Which biaxial strain in the (001) plane gives PbClF (P4/nmm) the band gap we want

Take PbClF (P4/nmm). Which biaxial strain in the (001) plane gives it a band gap of 3.28 eV, to within 0.01 eV? We'll find out by running PBEsol in GPAW 26.7.0. We can't pick any setting we like. We can run at -2.25, -1.5, -0.75 and 0 %, and only there.

Start with −2.25 %. It comes out at 3.17 eV. Too low at the extreme setting. So we can drop that end and look only the other way. −1.5 % is next. The result is 3.21 eV.

Draw a straight line through the last two runs. It hits the target at about −0.19 %. The nearest setting we can use is 0 %. There we get 3.28 eV. Close enough to 3.28 eV. We can stop.